How the formation energy of GeSeS (Pc) responds to share of Ge replaced by Si

At which share of Ge replaced by Si does GeSeS (Pc) have a formation energy of -0.47 eV/atom, to within 0.01 eV/atom? We address this with LDA calculations in SIESTA. The set of possible settings was limited to 0, 25, 50, 75 and 100 %.

Run one is at 0 %, with a result of -0.32 eV/atom.
Since the first setting lies at one end of the range, a result that is too high leaves only one side open. The search moves to 50 %. This run gives -0.47 eV/atom.
This is close enough to the target value of -0.47 eV/atom. The search therefore ends.